Search among crystals that contain copper for a set transverse speed of sound

This entry records a search among 8 crystals that contain copper for one with a transverse speed of sound of 2.536 km/s, within 0.020 km/s. Candidates are calculated one after another with HSEsol, using the unnamed plane-wave code.

Earlier calculations give the following mean nearest-neighbour distance for the candidates:

| candidate | mean nearest-neighbour distance (Å) |
|---|---|
| ZnGa2CdCu2S6 (P1) | 2.284 |
| ZnGaCuS3 (Cm) | 2.266 |
| Ga2Cu2Se3S (C2) | 2.325 |
| InCuSn (half-Heusler) | 2.733 |
| MgScCu2 (Heusler) | 2.746 |
| Ga2Cu2SeS3 (C2) | 2.294 |
| CuPd2Sn (P4/mmm) | 2.744 |
| GaCuSeS (Cc) | 2.307 |

In earlier results for crystals that contain copper, those with a larger mean nearest-neighbour distance have mostly had a lower transverse speed of sound. This trend, which holds for crystals that contain copper, is used to guide the choice. Starting with Ga2Cu2SeS3, the result is 2.799 km/s. This is too high, so a crystal with a larger mean nearest-neighbour distance is tried next: Ga2Cu2Se3S, whose mean nearest-neighbour distance is 2.325 Å. It gives 2.526 km/s. This is the crystal being sought, so the search ends here.